**Which of the crystals that contain sodium has the wanted band gap**

Here are 9 crystals that contain sodium. We want one whose band gap comes to 8.05 eV, within 0.20 eV. Candidates are calculated one after another with r2SCANh in VASP. These calculations start from structures relaxed with PBE.

The mean atomic mass of each candidate is known in advance, as the table shows:

```json
[
  {"candidate": "NaF (rock salt)", "mean atomic mass (u)": 21},
  {"candidate": "Na2ClF (P4/mmm)", "mean atomic mass (u)": 25},
  {"candidate": "NaNbO3 (R-3)", "mean atomic mass (u)": 33},
  {"candidate": "NaTaO3 (R-3)", "mean atomic mass (u)": 50},
  {"candidate": "NaMnAs (P4/nmm)", "mean atomic mass (u)": 51},
  {"candidate": "Na2TaNbO6 (R3)", "mean atomic mass (u)": 42},
  {"candidate": "NaLiCl2 (P4/mmm)", "mean atomic mass (u)": 25},
  {"candidate": "NaLaBiI (P4/mmm)", "mean atomic mass (u)": 124},
  {"candidate": "NaTiTlF6 (F-43m)", "mean atomic mass (u)": 43}
]
```

Past calculations on crystals that contain sodium point to a trend. A higher mean atomic mass mostly comes with a smaller band gap. This guides the choice of candidates.

The search opens with NaTaO3. Its band gap is 6.00 eV. The result falls short. We turn to a crystal with a lower mean atomic mass: Na2ClF, at 25 u. Its result is 6.80 eV. This is below the target. A candidate with a lower mean atomic mass should help, and NaF has one, at 21 u. Its result is 7.98 eV. That makes this crystal the answer. It took three runs to find it.